**SiC (wurtzite): choosing the thickness of a hydrogen-capped film with (10-10) faces to obtain a given band gap**

The question is at which thickness of a hydrogen-capped film with (10-10) faces the band gap of SiC (wurtzite) reaches 3.43 eV, to within 0.04 eV. Calculations with ABINIT at the PBE level are used to answer it. Calculations are, however, available only at 5.4, 8, 10.7 and 13.4 Å, so the answer must be drawn from these settings alone.

The calculation at 10.7 Å returns 2.77 eV.

As the value is below the target and the direction is not yet known, a second point is taken at 13.4 Å, giving 2.64 eV.

Since the previous step led away from the target, the setting is taken to 8 Å on the other side, where the result is 3.00 eV.

The direction was correct and the distance insufficient. A run at 5.4 Å, further along, gives 3.45 eV.

The search ends at 5.4 Å, which gives 3.45 eV and thus meets the target of 3.43 eV. It required four runs.